At which biaxial strain in the (10-10) plane does the mean nearest-neighbour distance of Mg2Pt (P6_222) come to 2.7208 Å, within 0.0020 Å? This is answered with calculations in VASP 6.6.1, using r2SCAN. Calculations are available only at -2, -1, 0, +1 and +2 %.

At +1 %, the first run gives 2.7268 Å.

At this point the value is too high. The relevant fact is that stretching a crystal usually moves its atoms apart. This points to 0 % as the next setting. The run gives 2.7197 Å.

That meets the target of 2.7208 Å. No further runs are needed.

Exactly 2.7208 Å would lie at about +0.15 %. This follows from interpolating between the runs.